**Adjusting strain along [110] under uniaxial stress to reach a target mean nearest-neighbour distance for Cu2ZnSnSe4 (I-42m)**

This section describes a search for the strain along [110] under uniaxial stress at which the calculated mean nearest-neighbour distance of Cu2ZnSnSe4 (I-42m) equals 2.435 Å within 0.001 Å. All runs used r2SCAN as implemented in the unnamed plane-wave code. Runs are available at -2.4, -1.6, -0.8 and 0 % and at no other settings.

We began at 0 %, which yields 2.438 Å.

The value obtained so far is too high. Since stretching a crystal usually moves its atoms apart, the next run was made at -0.8 %, which gives 2.435 Å.

This lies within the tolerance, and the search ends here.